Task: find which of 14 lead-doped crystals had a substitution energy of 6.578 eV, within 0.200 eV. The substitution energy was calculated with PBE in VASP, one candidate at a time. Known from previous calculations, the distance to the site's neighbours of the candidates was as follows.

| candidate | crystal structure | defect | mean distance to neighbours (Å) |
|---|---|---|---|
| AlGaInSb3 | P3m1 | Pb-doped, +1% biaxial strain in the (0001) plane, cell of 24 atoms | 2.9562 |
| NaAu2 | cubic Laves | Pb-doped, cell of 24 atoms | 3.3568 |
| Al5GaN6 | P31m | Pb-doped, cell of 36 atoms | 2.2548 |
| RbLaAl2As2 | Pm | Pb-doped, cell of 24 atoms | 2.9325 |
| Ga2InBP4 | P3m1 | Pb-doped, cell of 32 atoms | 2.5971 |
| AlGa2As3 | P3m1 | Pb-doped, cell of 24 atoms | 2.7527 |
| In2O3 | R-3c | Pb-doped, cell of 30 atoms | 2.3365 |
| ScTaMo4 | F-43m | Pb-doped, cell of 24 atoms | 3.1870 |
| MgAl3B8 | P6/mmm | Pb-doped, cell of 48 atoms | 2.6958 |
| BaCaTi2O6 | Pmm2 | Pb-doped, cell of 40 atoms | 2.5038 |
| TaNb2C3 | P-3m1 | Pb-doped, cell of 24 atoms | 2.3702 |
| WMoSi3Ge | P4mm | Pb-doped, cell of 24 atoms | 2.7999 |
| NaFeO2 | C2/m | Pb-doped, cell of 32 atoms | 2.4592 |
| CsAl3 | I-4m2 | Pb-doped, cell of 24 atoms | 2.8278 |

Earlier results for lead-doped crystals showed that those with a larger distance to the site's neighbours mostly had a lower substitution energy. This guided the choice of candidates.

First candidate: Pb-doped Ga2InBP4. Its substitution energy came out as 1.484 eV. Since the value was too low, the next candidate needed a smaller distance to the site's neighbours. Pb-doped Al5GaN6, at 2.2548 Å, was run and gave 6.671 eV. That matched the target of 6.578 eV within the tolerance, and the search among crystals stopped here.